Which of 15 crystals of space group I4/mmm has a longitudinal speed of sound of 5.1 km/s, within 0.3 km/s? The longitudinal speed of sound is calculated with PET-OMAD-S in UPET, one candidate at a time.

The table below gives the mean nearest-neighbour distance of every candidate. These values come from earlier calculations.

| candidate | mean nearest-neighbour distance (Å) |
|---|---|
| Y3InN4 | 2.3830 |
| SrAg2Ge2 | 2.7088 |
| Cd5Te4Se | 2.8999 |
| Pt5Rh3 | 2.7303 |
| Ta8W | 2.7940 |
| Sc2PC2 | 1.9240 |
| HfTi2CN2 | 2.1070 |
| C | 1.5167 |
| Sc3AlN4 | 2.1462 |
| BaCaPd4Sb4 | 2.8448 |
| Ta8Au | 2.8342 |
| BePd2 | 2.3901 |
| BaFe2As2 | 2.5079 |
| Sr2Bi | 3.4080 |
| K5Ca2Bi3 | 3.4912 |

Earlier work on crystals of space group I4/mmm shows a trend. A larger mean nearest-neighbour distance mostly comes with a lower longitudinal speed of sound. The next candidate is chosen with this in mind.

The first candidate is Cd5Te4Se. Its longitudinal speed of sound comes out at 3.4 km/s.

Too low. The next candidate should have a smaller mean nearest-neighbour distance. SrAg2Ge2, at 2.7088 Å, gives 3.9 km/s.

The last two results suggest, on a straight line, a mean nearest-neighbour distance of about 2.2502 Å. So Sc3AlN4 comes next, with 2.1462 Å. It gives 10.0 km/s.

The last two results define a straight line. It meets the target at a mean nearest-neighbour distance of about 2.5981 Å. BaFe2As2, at 2.5079 Å, is nearest among those left. It yields 4.3 km/s.

A linear estimate from the last two results points to a mean nearest-neighbour distance near 2.4571 Å. The closest remaining candidate is BePd2 (2.3901 Å). Its result is 5.2 km/s.

This meets the target of 5.1 km/s, so the search ends here.